# Crystals that contain aluminium: screening by band gap

Target: a band gap of 1.76 eV ± 0.09 eV, sought among 8 crystals that contain aluminium. Each candidate is a separate WC calculation in SIESTA 5.4.2. Values of mean nearest-neighbour distance from earlier calculations are listed for every candidate below.

| candidate | mean nearest-neighbour distance (Å) |
|---|---|
| AlBiO3 (R-3c) | 2.012 |
| InAlN2 (R-3m) | 2.153 |
| Ti2Al2Ni2CuRu (P4mm) | 2.549 |
| Al3FeNi3Cu (P4mm) | 2.450 |
| Al4Sb2AsP (P-42m) | 2.499 |
| Al4SbP3 (Cm) | 2.410 |
| Lu2ScAlO6 (R3) | 2.006 |
| AlAgO2 (P6_3/mmc) | 1.971 |

Earlier results for crystals that contain aluminium show that those with a larger mean nearest-neighbour distance mostly have a smaller band gap, and this guided the choice of candidates.

1. First candidate: Al3FeNi3Cu, 0.00 eV.
2. With the result too low, the next choice is InAlN2, which has a smaller mean nearest-neighbour distance (2.153 Å). The calculation gives 1.74 eV.

The result for InAlN2, 1.74 eV, satisfies the target, and the search ends after two runs.